# Finding the thickness of a film with (11-20) faces that gives VN (WC type) the right density of states near the Fermi level

The aim here is to find the thickness of a film with (11-20) faces at which the density of states near the Fermi level of VN (WC type) reaches 0.692 states/eV per atom, within 0.020 states/eV per atom. Calculations with PBE in Quantum ESPRESSO provide the answer. Because runs can only be performed at 4.1, 5.5, 6.9 and 8.2 Å, the question comes down to choosing among these settings.

The first run, at 5.5 Å, gives 0.804 states/eV per atom. Too high, then. With just one result there is no telling which way to turn, so the search tries 4.1 Å next and obtains 1.073 states/eV per atom.

The step took the value further from the target. Trying the other side, at 8.2 Å, gives 0.652 states/eV per atom. As the target sits between the results at 5.5 Å and 8.2 Å, the setting 6.9 Å in between is tried next. The result is 0.698 states/eV per atom. This is within the tolerance of the target value, so no further runs are needed.